# Finding the biaxial strain in the (001) plane at which Cd4TeSe2S (Pm) attains a chosen volume per atom

This section concerns the biaxial strain in the (001) plane needed for the volume per atom of Cd4TeSe2S (Pm) to reach 27.7 Å³, within a tolerance of 0.1 Å³. I ran Stillinger-Weber calculations in LAMMPS 22 Jul 2025 at successive settings. Calculations can be carried out only at the following settings: -2, -1, 0, +1 and +2 %.

The initial calculation at 0 % resulted in 28.4 Å³. Given that stretching a crystal usually gives it more volume, and that the value so far was too high, the appropriate next setting was -2 %. At this setting I found 27.7 Å³. The result agrees with the target within the tolerance, and the search was complete after two runs.